Question: which of 10 crystals of three elements has a band gap of 1.872 eV, within 0.080 eV? We calculate the band gap one candidate at a time, using r2SCAN in GPAW. Structure relaxation was done separately, with PBEsol. We list the mean atomic mass of each candidate, which is already known.

```
candidate          mean atomic mass (u)
GaAlP2 (Pm)                       39.66
In3SbAs2 (Imm2)                  102.68
MgCdTe2 (P3m1)                    97.98
Si2GeN4 (R3m)                     26.40
CuPtGe2 (Pnnm)                   100.97
Ba2ZnN2 (I4/mmm)                  73.61
Hg4SeS3 (Pmm2)                   122.19
NbMn2Al (Heusler)                 57.44
Cd2SeS (R-3m)                     83.96
Ga2SbP (P4/mmm)                   73.05
```

We pick candidates using earlier results for crystals of three elements. In that group, a higher mean atomic mass mostly means a smaller band gap.

We start with Cd2SeS. The result is 0.196 eV. Below target. The next choice is GaAlP2, with a lower mean atomic mass of 39.66 u. Its result is 1.915 eV. This is the crystal the search was after. It took two runs to find it.